Screening crystals of space group I-42d for a target band gap

This entry follows a search through 10 crystals of space group I-42d for a band gap of 1.4 eV, within 0.1 eV. Each candidate is calculated in turn with PBE, using CP2K 2026.2. These calculations start from structures that were relaxed with PBEsol beforehand. Here is the mean atomic mass of every candidate, known beforehand:

| candidate | mean atomic mass (u) |
|---|---|
| GaAlP2 | 40 |
| In2SbAs | 107 |
| GeSe2 | 77 |
| In2AsN | 80 |
| InCuSe2 | 84 |
| Si2GeN4 | 26 |
| KInS2 | 55 |
| LiBO2 | 12 |
| HfSi2N4 | 42 |
| TaNbGa2O8 | 45 |

Among crystals of space group I-42d, a higher mean atomic mass has mostly gone with a smaller band gap in earlier results, and the search uses that as a guide.

A first calculation for HfSi2N4 gives a band gap of 3.3 eV.

Since that is too high, we pick KInS2, whose mean atomic mass is higher at 55 u. Its result is 2.0 eV.

Too high. We move to a higher mean atomic mass and try GeSe2 (77 u), which gives 1.4 eV.

So this is the crystal we were looking for.